The biaxial strain in the (001) plane required for the volume per atom of ZnO (rock salt) to reach 9.313 Å³, within a tolerance of 0.008 Å³, is located by a series of LDA runs in the unnamed plane-wave code. No settings other than -1, -0.5, 0, +0.5 and +1 % were available for the calculations.

An initial run at +0.5 % yields 9.385 Å³. The current value was too high. Given that stretching a crystal usually gives it more volume, a run at 0 % was carried out, and 9.347 Å³ was found. A straight line through the last two runs reaches the target at about -0.45 %. The nearest available setting, -0.5 %, gives 9.309 Å³. This result is within the tolerance, so the search was concluded.